Which of 12 crystals that contain arsenic has a minimum direct gap of 1.5 eV, to within 0.1 eV? Each candidate is calculated in turn with PBE in VASP. Structural relaxation was carried out separately, with PBEsol, before these values were calculated.

The table below gives the known mean atomic mass of every candidate.

| candidate | mean atomic mass (u) |
|---|---|
| K2GeAs2 (Ibam) | 60.1 |
| AlTlAsP (P3m1) | 84.3 |
| Al2Ga2As3P (Cm) | 56.1 |
| RuAs4 (P-1) | 80.2 |
| BaCdAs2O7 (P-1) | 46.5 |
| Al2GaAs3 (I-4m2) | 58.1 |
| Ca4SbAsO (I4mm) | 53.3 |
| Ga6SbAs3P2 (Cm) | 68.9 |
| Ga3AlAs4 (P3m1) | 67.0 |
| Rb2CuAsCl6 (P-3m1) | 52.2 |
| AlGa7As8 (P-4m2) | 69.7 |
| InAsF4 (Cmmm) | 44.3 |

In earlier results for crystals that contain arsenic, those with a higher mean atomic mass have mostly had a smaller minimum direct gap. This trend, which holds for crystals that contain arsenic, is used to guide the choice. First, AlGa7As8 is calculated: 0.7 eV. The result falls short of the target, so a crystal with a lower mean atomic mass is needed. Al2Ga2As3P, with 56.1 u, gives 1.1 eV. The value is below the target. The next candidate has a lower mean atomic mass: BaCdAs2O7, at 46.5 u, which gives 2.7 eV. A linear estimate from the last two results points to a mean atomic mass of roughly 53.7 u. The closest remaining candidate is Ca4SbAsO, at 53.3 u, which gives 1.3 eV. Drawing a straight line through the two latest results gives a mean atomic mass of about 52.3 u. Rb2CuAsCl6, with 52.2 u, is the nearest of those remaining and gives 1.5 eV. That matches the target of 1.5 eV, and the search stops after five runs.